# Finding the biaxial strain in the (001) plane that gives a target minimum direct gap for AlF3 (ReO3 type)

Calculations with HSE06@PBE in GPAW 26.7.0 were used to find the biaxial strain in the (001) plane at which the minimum direct gap of AlF3 (ReO3 type) is 11.159 eV, within 0.030 eV. Geometries come from an earlier relaxation with r2SCAN. The setting can only take the values -2, -1, 0, +1 and +2 %.

The initial calculation at 0 % gives 10.919 eV.

That is too low, and one run does not show which direction helps, so I ran +1 % as well: 10.743 eV.

A straight-line estimate through the last two runs gives about -1.4 %. Running the nearest setting, -1 %, yields 11.063 eV.

Fitting a line through the last two results puts the target near -1.6 %. I ran the nearest setting, -2 %: 11.152 eV.

This meets the target within the tolerance. Total: four runs.